**Finding the share of Zr replaced by Ta that gives Zr6NiGe2 (P-62m) the right mean nearest-neighbour distance**

The question is which share of Zr replaced by Ta gives Zr6NiGe2 (P-62m) a mean nearest-neighbour distance of 2.6940 Å, within a tolerance of 0.0040 Å. Each step is a calculation with PET-OMat-S, carried out in UPET 0.3.1. Runs are available at 0, 33.3, 50, 83.3 and 100 % and at no other settings.

At 100 %, the opening run comes out at 2.6238 Å. Since the opening run was already at an extreme setting and fell short, the search could only move in one direction from there. It turned next to 50 %, which yields 2.6926 Å. This result is close enough to the target of 2.6940 Å, and the search stops.